Target: a volume per atom of 19.7 Å³, within 0.4 Å³, among 9 crystals that contain niobium. Each candidate is calculated with PBE+D3(BJ) in VASP, one after the other.

The mean atomic mass of each candidate is already known and is listed below.

```
candidate	mean atomic mass (u)
TaNbMo2O11 (R3m)	42.8
NbAgSe2O7 (Cmcm)	42.8
NbO2 (R-3m)	41.6
NbSnSe3S (Pm)	80.1
NbPtSe4 (P2/m)	100.6
ScNbP2Cl2 (P-6m2)	45.1
HfNbTe2Se2 (P3m1)	114.1
NbSbCl (R3m)	83.4
ScNbPSe2 (R3m)	65.4
```

Earlier results for crystals that contain niobium show that those with a higher mean atomic mass mostly have a larger volume per atom. The search uses this to choose the next candidate. The search starts with NbAgSe2O7, which gives 14.1 Å³. With the value too low, NbSnSe3S follows, with a higher mean atomic mass of 80.1 u. It yields 23.5 Å³. The linear estimate from the last two results is a mean atomic mass of about 65.0 u. The closest remaining candidate is ScNbPSe2, with 65.4 u. It gives 19.8 Å³. This crystal meets the target of 19.7 Å³, found after three runs.